Which of these 8 crystals of space group I4mm that contain cobalt reaches a net spin moment per atom of 1.872 μB within 0.040 μB? Running them in turn with PBEsol in the unnamed code.

Each candidate already has a calculated mean nearest-neighbour distance. The values are below.

<table>
<tr><th>candidate</th><th>mean nearest-neighbour distance (Å)</th></tr>
<tr><td>Mn2Fe2Co</td><td>2.40</td></tr>
<tr><td>Fe3CoPd3</td><td>2.53</td></tr>
<tr><td>Fe2CoPd2</td><td>2.52</td></tr>
<tr><td>FeCoNi</td><td>2.45</td></tr>
<tr><td>CoNiCu</td><td>2.43</td></tr>
<tr><td>Fe2CoPt2</td><td>2.54</td></tr>
<tr><td>Fe2CoNi2</td><td>2.39</td></tr>
<tr><td>AlIn3Co2Ni2</td><td>2.59</td></tr>
</table>

We pick using a trend seen before in crystals of space group I4mm that contain cobalt. Those with a larger mean nearest-neighbour distance mostly have a smaller net spin moment per atom. The trend is not assumed beyond crystals of space group I4mm that contain cobalt. Began with Fe2CoPd2, which gives 1.631 μB. Too low a result points to a smaller mean nearest-neighbour distance, and FeCoNi, at 2.45 Å, is calculated next, yielding 1.589 μB. Wrong direction with FeCoNi, despite its mean nearest-neighbour distance. Keep searching. Under target, so smaller mean nearest-neighbour distance next. Candidate Mn2Fe2Co, mean nearest-neighbour distance 2.40 Å. Result: 1.878 μB. Result for Mn2Fe2Co is 1.878 μB, close enough to 1.872 μB. Search ends after three runs.